Searching crystals of two elements for a crystal with a target Debye temperature

Among 15 crystals of two elements, I searched for one whose Debye temperature is 183 K to within 20 K. Each candidate was calculated separately with PET-OMAD-S in UPET 0.3.1. The table below gives the mean nearest-neighbour distance of each candidate, taken from earlier calculations.

| candidate | structure | mean nearest-neighbour distance (Å) |
|---|---|---|
| NbN | rock salt | 2.1896 |
| GaBi | wurtzite | 2.7371 |
| VSe | WC type | 2.4785 |
| HfP | rock salt | 2.5920 |
| PdSi | P2_13 | 2.5553 |
| GaP | wurtzite | 2.3519 |
| V3Pt | Pm-3n | 2.4465 |
| NbC | rock salt | 2.2260 |
| TaAs2 | C2/m | 2.5978 |
| LiAg | I4_1/amd | 2.7664 |
| InBr | Cmcm | 2.9908 |
| PbO | rock salt | 2.5918 |
| GeSe | R3m | 2.6463 |
| NaAu2 | cubic Laves | 2.9147 |
| TiAl3 | Cu3Au type | 2.7923 |

Among crystals of two elements, earlier results indicate that a larger mean nearest-neighbour distance usually comes with a lower Debye temperature. This tells me which candidate to try.

My first calculation was for InBr. It gave 132 K. The result is below the target. Next came NaAu2, with a smaller mean nearest-neighbour distance of 2.9147 Å, which gave 197 K. That matches the target of 183 K within the tolerance, so this is the crystal I was after.